Screening crystals of the CsCl type for a chosen value of density

Which of these 11 crystals of the CsCl type has a density of 6.36 g/cm³, within 0.40 g/cm³? I answered this with r2SCAN calculations in the unnamed plane-wave code, one candidate after another. The mean atomic mass is already known for every candidate and is listed below.

| candidate | mean atomic mass (u) |
|---|---|
| ScRh | 73.9 |
| PtRu | 148.1 |
| NiPt | 126.9 |
| MnAu | 126.0 |
| BePd | 57.7 |
| ScRu | 73.0 |
| GdCd | 134.8 |
| TiNi | 53.3 |
| VPt | 123.0 |
| CsCl | 84.2 |
| InRh | 108.9 |

For crystals of the CsCl type, earlier results suggest that the density is mostly higher when the mean atomic mass is higher. I pick the next candidate with this in mind.

The first candidate is VPt, and its density comes out as 13.54 g/cm³. That is too high, so I take a crystal with a lower mean atomic mass: BePd, with 57.7 u. It gives 8.61 g/cm³. The result is too high. Next is TiNi, whose mean atomic mass is lower at 53.3 u, and it gives 6.62 g/cm³. This crystal meets the target within the tolerance, and I stopped after three runs.